At which share of Bi replaced by Sb does the bulk modulus of MgBi2O6 (P4_2/mnm) reach 173.73 GPa, within 2.00 GPa? Calculations with PBEsol in the unnamed code answer this. Runs could be performed at 0, 25, 50, 75 and 100 % and at no other settings.

A first calculation at 50 % gives 150.98 GPa. This is too low, and one run does not show which way to go, so a second run is made at 100 %. It gives 173.29 GPa. The result falls within the tolerance, which concluded the search.